The aim here is to find the biaxial strain in the (001) plane at which RuSO (Pmn2_1) has a volume per atom of 12.16 Å³, within 0.02 Å³, using PBEsol calculations in VASP 6.6.1. The workflow supports runs at the following settings only: -1.6, -0.8, 0, +0.8 and +1.6 %.

We start at 0 %, which gives 11.94 Å³. Because stretching a crystal usually gives it more volume and the current value is too low, the workflow selects +1.6 % as the next setting. It returns 12.15 Å³. The run at +1.6 % gives 12.15 Å³, which is close enough to 12.16 Å³. In total, two runs were needed.